The aim is to find the biaxial strain in the (001) plane at which the basal-plane Drude plasma energy of LaC2 (I4/mmm) reaches 5.5 eV, within 0.1 eV. Calculations with PBEsol in the unnamed plane-wave code are used to answer this. Calculations are available only at the settings -1.2, 0, +1.2 and +2.4 %.

A first calculation at +1.2 % gives a value of 5.2 eV.

The value is below the target, and one result alone does not indicate the direction to go. A second run at -1.2 % gives 5.5 eV. This is close enough to the target of 5.5 eV, and the search stops.